Locating a target electron affinity for In2SeS (single layer) by varying the strain along the line at right angles to a shortest lattice vector under uniaxial stress

At what strain along the line at right angles to a shortest lattice vector under uniaxial stress does the electron affinity of In2SeS (single layer) come to 4.52 eV, within a tolerance of 0.01 eV? This is settled by calculations at the PBEsol+D3 level in SIESTA 5.4.2. The crystal structures had previously been relaxed with PBEsol. Calculations are, however, available only at 0, +1, +2 and +4 %, so the answer must be drawn from these settings alone.

Starting at 0 %, one obtains 4.31 eV. At the extreme setting tried first, the value came out too low. This leaves only the settings on one side of it, and of these +2 % is the next to be tried, yielding 4.41 eV. A linear estimate from the last two points places the target near +4.2 %, so the next run is at +4 %, the closest setting available. It gives 4.52 eV. The result lies within the tolerance, so no further runs are needed.